Strain along [001] under uniaxial stress needed for the target density of PtIrRuMo3 (Amm2)

This report tracks a search for the strain along [001] under uniaxial stress that brings the density of PtIrRuMo3 (Amm2) to 14.781 g/cm³ within 0.010 g/cm³, using PBEsol in VASP. Runs are possible only at -2.4, -1.2, 0, +1.2 and +2.4 %.

The first result, at -2.4 %, is 14.842 g/cm³.

The value so far is too high. Since stretching a crystal usually lowers its density, the next run used 0 %, which gave 14.716 g/cm³.

A straight line through the last two runs reaches the target at about -1.2 %. The nearest available setting, -1.2 %, gives 14.787 g/cm³.

This is close enough to the target, and the search ends after three runs.